This section seeks the biaxial strain in the (11-20) plane that brings the mean nearest-neighbour distance of Zn2Hg2SeS3 (P3m1) to 2.457 Å within 0.002 Å, using a series of PBE calculations in VASP. The set of settings at which calculations were possible is limited to -1.2, 0, +1.2 and +2.4 %.

A first run is made at 0 %, giving 2.447 Å.

At this stage the result is too low. It is known that stretching a crystal usually moves its atoms apart, and the search therefore moves to +1.2 %. This setting gives 2.457 Å. This value meets the target of 2.457 Å within the tolerance, so no further runs are required.